The aim is to find which of 11 crystals of space group P2_1/m has a Debye temperature of 289.81 K, within 8.00 K. The Debye temperature is calculated with MACE-MPA-0 in MACE, one candidate at a time.

The table below gives the mean nearest-neighbour distance of each candidate, taken from earlier calculations.

| candidate | mean nearest-neighbour distance (Å) |
|---|---|
| Al4CoNi3Si4 | 2.34 |
| VCo2NiSi2 | 2.31 |
| NiCuAgSn | 2.61 |
| Co2NiPd | 2.50 |
| FeCo2Pd | 2.51 |
| Ge2SnN4 | 1.88 |
| AgMo | 2.67 |
| TiVO4 | 1.82 |
| MnMoS3 | 2.34 |
| CrNi6Mo | 2.50 |
| CoNiCuSn | 2.57 |

In earlier results for crystals of space group P2_1/m, candidates with a larger mean nearest-neighbour distance have mostly had a lower Debye temperature. This is used here to narrow the choice.

Starting with Al4CoNi3Si4, we obtain 462.28 K. The value is above the target. The next candidate therefore has a larger mean nearest-neighbour distance: AgMo, at 2.67 Å, gives 284.84 K. This crystal is therefore the one that was looked for, and the search ends here.